**Maximum zone-centre phonon frequency without LO shift as a criterion for choosing among crystals of three elements**

Among 14 crystals of three elements, one is sought whose maximum zone-centre phonon frequency without LO shift equals 389 cm⁻¹ to within 30 cm⁻¹. Candidates are calculated in turn with MACE-MPA-0+D3(BJ), using MACE 0.3.16. The mean nearest-neighbour distance of each candidate, known from earlier calculations, is listed in the table below.

\begin{tabular}{lr}
\hline
candidate & mean nearest-neighbour distance (Å) \\
\hline
LiNO2 (Imm2) & 1.50 \\
Zn2TeSe (P-4m2) & 2.52 \\
Ge2CO6 (C2) & 1.56 \\
GaIn3P4 (P-4m2) & 2.50 \\
LiBiBr4 (C2/m) & 2.78 \\
KNbSe3 (R3m) & 2.67 \\
Zr2Hf3Se10 (P-3m1) & 2.68 \\
Ti2GeO6 (C2) & 1.78 \\
LaAlS3 (R-3c) & 2.47 \\
TiSiO4 (F-43m) & 1.65 \\
Hg4Te3Se (R3m) & 2.78 \\
YNbO4 (P2\_1) & 2.04 \\
Al6GaSb7 (R3m) & 2.66 \\
AlGaS3 (Pmn2\_1) & 2.23 \\
\hline
\end{tabular}

The choice follows a trend seen in earlier results for crystals of three elements, in which a larger mean nearest-neighbour distance mostly goes with a lower maximum zone-centre phonon frequency without LO shift.

For Ge2CO6, the first candidate, the calculation yields 970 cm⁻¹. The value lies above the target. The search therefore turns to AlGaS3, whose mean nearest-neighbour distance of 2.23 Å is larger, and obtains 545 cm⁻¹. A straight line through the last two results places the target at a mean nearest-neighbour distance of about 2.48 Å. Of the remaining candidates, LaAlS3 comes nearest (2.47 Å), and it gives 382 cm⁻¹. Since this result is within the tolerance, the crystal in question is the one looked for.